## Search among crystals of space group I-4m2 for a target density

Which of 14 crystals of space group I-4m2 has a density of 4.42 g/cm³, within 0.20 g/cm³? Candidates are calculated one at a time with PET-MAD-S 1.6 in UPET.

The mean atomic mass is available for all candidates and appears in the following table.

```
candidate   mean atomic mass (u)
LiTa2InN4                     67
Cd3Te2S                      104
Cd4HgSe5                     105
Mg5TeS4                       38
ZnHg4S5                      103
Al2InN3                       35
ZnHg4Se5                     126
In2CuAsSe2                    88
WMoC                          97
Si3GeSn2                      66
Y2AlInN4                      47
ZnCd2S3                       64
Ge5Pb                         95
ZnHg4Te5                     151
```

Earlier results for crystals of space group I-4m2 show that those with a higher mean atomic mass mostly have a higher density. This guides the choice among the candidates. For ZnHg4Se5, the first candidate, the density is 7.43 g/cm³. Since the value is too high, In2CuAsSe2 is taken next for its lower mean atomic mass of 88 u. The result is 5.64 g/cm³. The last two results, joined by a straight line, point to a mean atomic mass of about 62 u. ZnCd2S3 is nearest among those left (64 u) and gives 4.59 g/cm³. The result agrees with the target of 4.42 g/cm³ within the tolerance. This crystal is the one looked for.